Here I look among 10 crystals that contain rubidium for one with a density of 14.910 g/cm³ within 0.300 g/cm³, calculating each candidate in turn with PBEsol in VASP 6.6.1.

Below is the mean atomic mass of every candidate, known before the search.

| candidate | mean atomic mass (u) |
|---|---|
| RbLiF2 (C2/c) | 32.60 |
| RbAlBr4 (P2_1/c) | 72.01 |
| RbW3 (Fm-3m) | 159.25 |
| Rb2GeSe3 (C2/m) | 80.08 |
| RbAlO2 (Fd-3m) | 36.11 |
| Rb2CaH4 (I4/mmm) | 30.72 |
| RbInBrCl (P4mm) | 78.91 |
| Rb2PdI6 (Fm-3m) | 115.42 |
| RbIn6Au4 (P-6m2) | 142.02 |
| RbBa4Sb3O (I4/mcm) | 112.90 |

Earlier results for crystals that contain rubidium show that those with a higher mean atomic mass mostly have a higher density. I use this to choose the next candidate.

My first choice is Rb2GeSe3, which gives 3.924 g/cm³.

The value is too low, so the next candidate is RbW3, with a higher mean atomic mass of 159.25 u. It yields 14.774 g/cm³.

That matches the target of 14.910 g/cm³ within the tolerance, so I stop here.